# Finding the isotropic strain that gives GaSb (zinc blende) a chosen pressure

At which isotropic strain does the pressure of GaSb (zinc blende) reach 0.9 GPa, within 0.3 GPa? Calculations with r2SCAN in the unnamed plane-wave code answer this. For this question the available settings are -3, -2.5, -2, -1.5, -1 and -0.5 %. No other values can be computed.

The result of the first run, at -1 %, is 1.7 GPa. Here the value is too high, and compressing the lattice raises the pressure. This points to -0.5 % as the next setting, which yields 0.8 GPa. Since this falls within the tolerance, the search is complete after two runs. Interpolated between the runs, the setting that gives exactly 0.9 GPa is close to -0.556 %.